### A target density of states near the Fermi level among crystals that contain sulfur

Among 8 crystals that contain sulfur, one with a density of states near the Fermi level within 0.01 states/eV per atom of 0.41 states/eV per atom is sought. Calculations with WC in Quantum ESPRESSO are run for one candidate at a time. The geometries come from an earlier relaxation with r2SCAN.

The following table lists the known mean atomic mass of each candidate.

| candidate | mean atomic mass (u) |
|---|---|
| NbS (WC type) | 62.5 |
| KTaS3 (cubic perovskite) | 63.2 |
| ZrS (NiAs type) | 61.6 |
| ZnPbTeS (P4/mmm) | 108.1 |
| Na4SrCS (P-6m2) | 32.0 |
| ZnCuTeS (R3m) | 72.1 |
| SrCu4CS (P-6m2) | 55.1 |
| CdCu2S2 (I4/mmm) | 60.7 |

Guided by earlier results for crystals that contain sulfur, the search assumes that a higher mean atomic mass mostly means a higher density of states near the Fermi level. The search begins with Na4SrCS, which gives 0.22 states/eV per atom. Too low. The search turns to CdCu2S2, whose mean atomic mass of 60.7 u is higher, and finds 0.40 states/eV per atom. This is the crystal that was looked for, so the search ends here.